Determination of the biaxial strain in the (0001) plane at which FeCl2 (R-3m) attains a target Fermi velocity

For FeCl2 (R-3m), the biaxial strain in the (0001) plane giving a Fermi velocity of 1.49 ×10⁵ m/s, with a tolerance of 0.01 ×10⁵ m/s, was searched for. The calculations were carried out at the PBEsol level using GPAW. Prior to these calculations, the structures were relaxed with rev-vdW-DF2. The accessible settings are restricted to -0.75, 0, +0.75 and +1.5 %, and no runs are possible at any other value.

Initially, 0 % was used, and 1.60 ×10⁵ m/s was obtained. With the value above the target and only one run available, a second point was required. At +1.5 %, 1.49 ×10⁵ m/s was obtained. The target of 1.49 ×10⁵ m/s is thus met within the tolerance, and the search is ended after two runs.